**Selecting from crystals of three elements by target formation energy**

Calculations with PBEsol in the unnamed code are run on one candidate at a time to find which of 11 crystals of three elements has a formation energy of 0.38 eV/atom, within 0.05 eV/atom.

Listed below is the mean atomic mass of each candidate, known beforehand.

```
candidate	mean atomic mass (u)
Mn5CoSi6 (Immm)	41.84
LiZn2O3 (C2/c)	30.95
Si5GeSb8 (Pm)	84.80
Ti3Zn2W (P4/mmm)	76.37
Zn2GeO3 (P6_3mc)	41.90
K4CdAs2 (R-3m)	59.81
Mn2ZnO6 (P-31m)	30.14
TaNb3N4 (Imm2)	64.46
InAlN2 (C2/m)	42.45
Ti3TaMn4 (Fmmm)	68.04
Zr3C2N (I4/mmm)	51.95
```

In crystals of three elements, as earlier results show, a higher formation energy mostly accompanies a higher mean atomic mass. The search uses this as a guide.

1. The search starts with Mn2ZnO6, which gives -1.45 eV/atom.
2. The result falls short, so a higher mean atomic mass is tried: Si5GeSb8, at 84.80 u, gives 0.37 eV/atom.

The search ends with this crystal, which meets the target after two runs.